Calculations with PBEsol in GPAW were used to find the pressure that brings the lattice parameter c of Al2In (I4/mmm) to 12.5577 Å within 0.0300 Å. The computed settings are restricted to 0, 4, 8 and 12 GPa.

The initial calculation at 4 GPa yields 12.3450 Å. Because pressure usually shortens the lattice parameters and the present value is too low, setting 0 GPa was taken next. It gave 12.5572 Å. The result agrees with the target of 12.5577 Å within the tolerance, so no further runs were made.